Which of these 10 films that contain aluminium has a band gap of 1.2 eV, within 0.1 eV? The band gap is calculated with LDA in GPAW 26.7.0, one candidate at a time. Earlier calculations already give the mean nearest-neighbour distance for every candidate, as listed here.

| candidate | crystal structure | film | mean nearest-neighbour distance (Å) |
|---|---|---|---|
| TiTaAl4(010) | Amm2 | 7.7 Å | 2.71 |
| AlInAsP(11-20) | R3m | 8.1 Å | 2.41 |
| Al2In2As3P(010) | Cm | 4.1 Å | 2.40 |
| AlGa2In2As5(010) | Cm | 4.1 Å | 2.43 |
| GaAlAs2(11-20) | R3m | 6.0 Å | 2.43 |
| NaAlSeS(11-20) | R3m | 9.0 Å | 2.43 |
| AlRu(110) | CsCl type | 10.5 Å | 2.55 |
| Al2CuAg(110) | P4mm | 4.0 Å | 2.57 |
| AlInSbN(11-20) | R3m | 3.8 Å | 2.05 |
| Al4Cu2AgPd(110) | – | 8 Å, Pd at the surface | 2.52 |

In earlier results for films that contain aluminium, the ones with a larger mean nearest-neighbour distance mostly had a smaller band gap. This serves as a guide for the search.

Starting with GaAlAs2(11-20), the calculation gives 0.2 eV. To bring the value up, a crystal with a smaller mean nearest-neighbour distance is needed. Al2In2As3P(010), with a mean nearest-neighbour distance of 2.40 Å, gives 1.7 eV. Since the result is above the target, a crystal with a larger mean nearest-neighbour distance comes next. AlInAsP(11-20), at 2.41 Å, gives 1.2 eV. That matches 1.2 eV within the tolerance, so this crystal is the one sought, found after three runs.